### A search for a given mean nearest-neighbour distance among crystals of space group I4/mmm

The goal is a mean nearest-neighbour distance of 2.2973 Å, within 0.0200 Å. There are 11 crystals of space group I4/mmm to choose from, and each is calculated with PBEsol in the unnamed plane-wave code only when needed.

For every candidate, the mean atomic mass is already available:

```
candidate    mean atomic mass (u)
K5Ba2Sb3                    83.54
Sc2SeO2                     40.18
SrVP2                       50.13
NbPd2                      101.92
Ba3In2Cl2O5                 66.04
VCo2Si2                     45.00
TlPd3                      130.91
Y2BiO2                      83.76
V2Ga                        57.20
AlCu7                       58.98
AlCu8                       59.48
```

For crystals of space group I4/mmm, the mean atomic mass and the mean nearest-neighbour distance mostly rise together in earlier results, with a higher mean atomic mass going with a larger mean nearest-neighbour distance. The choice below follows this.

Starting with K5Ba2Sb3, the result is 3.5759 Å. With the value above the target, Sc2SeO2 is chosen for its lower mean atomic mass of 40.18 u. It yields 2.2671 Å. From a linear estimate based on the last two results, the target lies near a mean atomic mass of 41.18 u. We take VCo2Si2 (45.00 u) and get 2.2960 Å. The search among the candidates therefore ends with this crystal, whose result lies within the tolerance.